### Setting share of Zr replaced by V for a target lattice parameter c in ZrC (rock salt)

The question is at which share of Zr replaced by V the lattice parameter c of ZrC (rock salt) reaches 4.448 Å, within 0.030 Å. Calculations with PBEsol in VASP answer it. Runs are available only at the following settings: 0, 33.3, 66.7 and 100 %.

Starting at 66.7 % gives a value of 4.362 Å.

The value is too low. One run gives no direction. The second run, at 33.3 %, yields 4.528 Å. The results for 33.3 % and 66.7 % straddle 4.448 Å. The two settings are neighbours, so no setting lies between them. Neither result is close enough. The closest setting is 33.3 %, with a value of 4.528 Å. The target would be reached at about 49 % on a straight line.